**The share of Ge replaced by Si at which GeSeS (Pc) reaches a given lattice parameter a**

The question here is what share of Ge replaced by Si brings the lattice parameter a of GeSeS (Pc) to 5.9954 Å, within 0.0100 Å. Runs with LDA in GPAW 26.7.0 are used to find it. The data set contains runs for 0, 25, 50, 75 and 100 %, and for no other settings.

Starting at 0 %, the calculation gives 6.1059 Å. The first run used a setting at one end of the available range, and its value came out too high. Only settings on one side of it remain, so the next run uses 25 %. It gives 6.0404 Å. A straight line through the last two runs reaches the target at about 42 %. The nearest available setting is 50 %, which gives 5.9907 Å. This meets the target of 5.9954 Å within the tolerance. The search took three runs in total.